The question is at which pressure the band gap of Sr2TiO4 (I4/mmm) reaches 2.14 eV, within 0.01 eV, and PBE calculations in FLEUR are used to find it. These calculations start from structures that had already been relaxed with PBEsol. Runs are only possible at 0, 5, 10 and 15 GPa, so the answer has to come from one of those settings.

The search begins at 0 GPa, which gives 2.04 eV. The first run used the setting at the very end of the range, and its result was too low, so the search continued with the settings on the only side left, beginning with 5 GPa. It gave 2.10 eV. Following a linear estimate based on the last two runs, the target lies near 8.3 GPa. The nearest available choice, 10 GPa, gives 2.14 eV. That meets the target: at 10 GPa the value is 2.14 eV, after three runs in total.